Target formation energy search in crystals of space group R3 that contain selenium

This search goes through 8 crystals of space group R3 that contain selenium, calculating the formation energy of each in turn with rev-vdW-DF2 in VASP 6.6.1, until one reaches −0.604 eV/atom within 0.020 eV/atom. Earlier calculations give the mean nearest-neighbour distance of each candidate:

```
candidate,mean nearest-neighbour distance (Å)
Mn2P2Se3S3,2.223
TiPtMoSe6,2.553
Hf3Se5S,2.614
PtMoSnSe6,2.562
HfPtMoSe6,2.569
ZrTiPtSe6,2.578
Ni2P2Se3S3,2.200
Co2P2Se3S3,2.239
```

Earlier results for crystals of space group R3 that contain selenium show that those with a larger mean nearest-neighbour distance mostly have a lower formation energy. This guides the choice. With PtMoSnSe6 as the starting point, the result is −0.326 eV/atom. Too high. Turning to a larger mean nearest-neighbour distance, the next candidate is Hf3Se5S (2.614 Å), which gives −1.411 eV/atom. Drawing a straight line through the last two points suggests a mean nearest-neighbour distance of roughly 2.575 Å, so ZrTiPtSe6 (2.578 Å) is next. It gives −0.900 eV/atom. That is too low, so a crystal with a smaller mean nearest-neighbour distance is next: HfPtMoSe6, whose mean nearest-neighbour distance is 2.569 Å. It gives −0.583 eV/atom. After four runs, the search ends with no crystal found. The rule behind the search, together with the results obtained, places the wanted mean nearest-neighbour distance between 2.569 Å and 2.578 Å. None of the remaining untried candidates lies there. Closest: HfPtMoSe6, with −0.583 eV/atom.